# Searching crystals that contain phosphorus for a chosen Fermi velocity

Among 13 crystals that contain phosphorus, one was sought with a Fermi velocity of 2.65 ×10⁵ m/s, within 0.10 ×10⁵ m/s. The PBE calculations, run in SIESTA, took one candidate at a time. Before these calculations, the crystal structures had been relaxed with PBEsol.

Before the search, the mean atomic mass was on hand for all candidates:

| candidate | structure | mean atomic mass (u) |
|---|---|---|
| VMnP2 | P-3m1 | 42 |
| VNiP | half-Heusler | 47 |
| TaNbP2 | P-6m2 | 84 |
| Mo2AsP | P-6m2 | 74 |
| MnMoP2 | P-3m1 | 53 |
| NbMnP2 | P-3m1 | 52 |
| TiWPC | R3m | 69 |
| ZrMoP2 | P-6m2 | 62 |
| TaNbAsP | Imm2 | 95 |
| MoP | WC type | 63 |
| Ta2BP | R-3m | 101 |
| WP | WC type | 107 |
| Ni2AsP | P-6m2 | 56 |

This rule held for crystals that contain phosphorus in earlier results: those with a higher mean atomic mass mostly had a higher Fermi velocity. It shaped the order of the search. First came TiWPC, and its Fermi velocity turned out to be 3.92 ×10⁵ m/s. With the result too high, the next pick was NbMnP2, whose mean atomic mass was lower at 52 u. It gave 3.29 ×10⁵ m/s. Too high, and the search moved to a lower mean atomic mass, choosing VMnP2 (42 u), which gave 2.63 ×10⁵ m/s. This crystal met the target, and the search ended there.